The aim is to find the pressure at which AlAgTe2 (I-42d) has a lattice parameter a of 6.1364 Å (tolerance 0.0070 Å). Calculations were run with PBEsol in VASP. The available settings are limited to 0, 1.5, 3 and 4.5 GPa.

A first calculation at 0 GPa returns 6.2840 Å.
The value so far is too high. Since pressure usually shortens the lattice parameters, the next run used 3 GPa, which gave 6.1818 Å.
Drawing a straight line through the last two results puts the target near 4.3 GPa. At 4.5 GPa, the nearest setting available, the value is 6.1410 Å.
As this is close enough to the target of 6.1364 Å, no further runs were needed.